Selecting among crystals that contain oxygen by band gap

This section follows a search through 15 crystals that contain oxygen for a band gap of 4.240 eV, with a tolerance of 0.200 eV, where each candidate was calculated in turn with r2SCAN in GPAW.

Previous calculations supply the formation energy for all candidates, listed in the table that follows.

| candidate | structure | formation energy (eV/atom) |
|---|---|---|
| AlInCu2O4 | C2/m | −1.7231 |
| KNbO3 | Amm2 | −2.8071 |
| Hf2SiSnO8 | Pmmm | −2.8803 |
| PtO2 | rutile | −0.5786 |
| Zr2SiSnO8 | I-4m2 | −2.9441 |
| Ba2Sn3PbO9 | P4/mmm | −2.1524 |
| BaTaPO2 | P4/mmm | −2.1174 |
| LaLuY2O6 | Cm | −3.7599 |
| CrWO6 | P4/mmm | −1.6960 |
| Lu2TaNbO8 | C2 | −3.4844 |
| TiRuO3 | Cc | −2.2169 |
| Ba3BPO7 | P6_3mc | −3.0131 |
| YInCd2O5 | P6_3/mmc | −2.0901 |
| NbPbNO2 | P4/mmm | −1.6021 |
| ZrNiO3 | R3c | −2.6512 |

The choice of candidates was guided by a trend seen earlier for crystals that contain oxygen: where the formation energy is higher, the band gap is mostly smaller. For TiRuO3, the first candidate, the calculated band gap is 1.001 eV. As the result falls short of the target, LaLuY2O6, with a lower formation energy of −3.7599 eV/atom, is calculated next and gives 4.475 eV. From a straight line through the last two results, the target should lie at a formation energy of about −3.6555 eV/atom. Among the remaining crystals, Lu2TaNbO8, at −3.4844 eV/atom, is closest and gives 4.083 eV. This is the crystal the search was looking for, so no further candidates were examined.